The task is to find, among 13 crystals that contain tantalum, one whose density of states near the Fermi level is 0.59 states/eV per atom within 0.01 states/eV per atom. Candidates are calculated one by one with MS-B86bl, using VASP 6.6.1. Each candidate has a volume per atom known from earlier calculations. These values appear in the following table.

```
candidate,structure,volume per atom (Å³)
TaGe,Cmcm,16.51
Ta4W5,P-3m1,16.50
ZrTaCo4Si4,Cmmm,12.86
HfTaVC3,Imm2,10.86
HfTaAl4,F-43m,16.45
HfTaNbC3,Imm2,11.51
TaFe3,Cu3Au type,12.17
HfTaMoC3,Imm2,11.20
TaNb2Mo3,P4/mmm,16.54
TaW2Mo3,P4/mmm,15.94
TaAlCoIr,P4mm,13.61
TaC,rock salt,11.09
Ti2TaMo3,P4/mmm,16.01
```

Among crystals that contain tantalum, a larger volume per atom has mostly gone together with a higher density of states near the Fermi level in earlier results, and the search makes use of this.

We begin with HfTaVC3, which gives 0.38 states/eV per atom. This is too low, so a crystal with a larger volume per atom comes next: ZrTaCo4Si4, with 12.86 Å³. It gives 0.40 states/eV per atom. Below the target as it is, this result calls for a crystal with a larger volume per atom. The choice falls on TaAlCoIr, with 13.61 Å³, which gives 0.57 states/eV per atom. Since the value falls short of the target, the search moves to TaW2Mo3, whose volume per atom of 15.94 Å³ is larger. Its result is 0.48 states/eV per atom. Contrary to the rule of thumb, TaW2Mo3 lies further from the target than the previous candidate. The volume per atom alone does not decide the outcome, and the search goes on. With the last value too low, TaNb2Mo3 is taken next, as its volume per atom (16.54 Å³) is larger. The calculation yields 0.59 states/eV per atom. Here the target of 0.59 states/eV per atom is met, and the crystal in question has been found after five runs.